This page follows a search among 9 sheets that contain selenium for an electron affinity of 4.56 eV, within 0.05 eV. Each candidate gets its own LDA calculation in SIESTA. We take the structures from an earlier relaxation with PBE+D3(BJ). Earlier calculations give the band gap for every candidate, as the following table shows.

```
candidate          form  band gap (eV)
ZrSe2          4 layers           0.18
AlAuSe2        4 layers           0.41
ZrHfSe4        3 layers           0.22
BiSbTe2Se      3 layers           0.32
GaSe       single layer           1.99
Bi2Se3     single layer           0.89
Pt4SnSe10      2 layers           0.30
PtSe2      single layer           1.37
MoSe2      single layer           1.57
```

We choose candidates using a trend from earlier results for sheets that contain selenium: where the band gap is larger, the electron affinity is mostly smaller.

1. Our first calculation, for BiSbTe2Se, yields 4.75 eV.
2. We need a lower result, so we take AlAuSe2, with a larger band gap of 0.41 eV. The calculation gives 4.53 eV.

AlAuSe2 gives 4.53 eV and so meets the target of 4.56 eV.